## Screening crystals of four elements for a specified transverse speed of sound

The question considered is which of 12 crystals of four elements reaches a transverse speed of sound of 4.5 km/s, with a tolerance of 0.1 km/s. The transverse speed of sound is computed candidate by candidate, with PBEsol in VASP.

The mean nearest-neighbour distance of each candidate is known from earlier calculations and is listed below.

```
candidate               mean nearest-neighbour distance (Å)
BaCaLi2Sb2 (P-3m1)                                     2.98
Cs2TiAg2Se4 (P4_2/mcm)                                 2.73
Sr2TiSnO6 (Fm-3m)                                      2.13
Sn4PbTe4Se (I4/mmm)                                    3.08
AlNiRhRu (F-43m)                                       2.54
Sr2HfPbO6 (P4/mmm)                                     2.23
AlAgTeSe (I2_12_12_1)                                  2.53
HfSi2SnO8 (Cmmm)                                       1.84
Na2Mg2CS (P4mm)                                        2.44
La4SeSO4 (C2/m)                                        2.53
AlGaIn3As5 (R3m)                                       2.53
Hg3TeSeS (Imm2)                                        2.65
```

In earlier results for crystals of four elements, the transverse speed of sound was mostly lower when the mean nearest-neighbour distance was larger. This tendency is used to select among the candidates. The first calculation, for Sn4PbTe4Se, yields 2.0 km/s. Too low, so the search moves to a smaller mean nearest-neighbour distance. Sr2HfPbO6, with 2.23 Å, gives 3.3 km/s. This result is too low. A crystal with a smaller mean nearest-neighbour distance is therefore next. This is HfSi2SnO8, with a mean nearest-neighbour distance of 1.84 Å. It gives 4.5 km/s. The result is close enough to 4.5 km/s, so this is the crystal that was looked for. The search took three runs.